This entry determines the pressure at which Ge3C2 (Imm2) attains a lattice parameter a of 2.8702 Å, within a tolerance of 0.0060 Å. The calculations use rev-vdW-DF2 and were run in Quantum ESPRESSO. It should be understood that results can be obtained solely at 0, 4, 8 and 16 GPa.

Starting at 0 GPa, one obtains 2.9862 Å. The value obtained so far is too high. Since pressure usually shortens the lattice parameters, the next run is made at 8 GPa, which gives 2.9209 Å. According to a straight line through the last two points, the target lies at about 14.2 GPa. Of the available settings, 16 GPa is nearest. It yields 2.8689 Å. The result is thus close enough to the target, and the search is complete after three runs.